The question is which of 9 crystals that contain tellurium has a Fermi velocity of 3.6 ×10⁵ m/s, within 0.2 ×10⁵ m/s. The Fermi velocity is calculated with AM05 in Elk, for one candidate at a time. The geometry of each crystal was relaxed beforehand, using r2SCAN.

The following table gives the mean atomic mass of every candidate. This property is known in advance.

| candidate | structure | mean atomic mass (u) |
|---|---|---|
| PdTe | rock salt | 117.01 |
| LaTe | CsCl type | 133.25 |
| CdTe | NiAs type | 120.00 |
| SnTe | CsCl type | 123.16 |
| LaTe | wurtzite | 133.25 |
| LaTe | rock salt | 133.25 |
| PdTe | NiAs type | 117.01 |
| SnTe | NiAs type | 123.16 |
| CdSnTeSe | P4/mmm | 109.42 |

Earlier work on crystals that contain tellurium gives a rule. A higher mean atomic mass mostly means a lower Fermi velocity. The search follows this rule.

The search begins with SnTe (NiAs type), which gives 5.8 ×10⁵ m/s. This is too high. So the next candidate should have a higher mean atomic mass. It is LaTe (CsCl type), with a mean atomic mass of 133.25 u. It gives 3.7 ×10⁵ m/s. The value is close enough to 3.6 ×10⁵ m/s. This crystal is therefore the answer.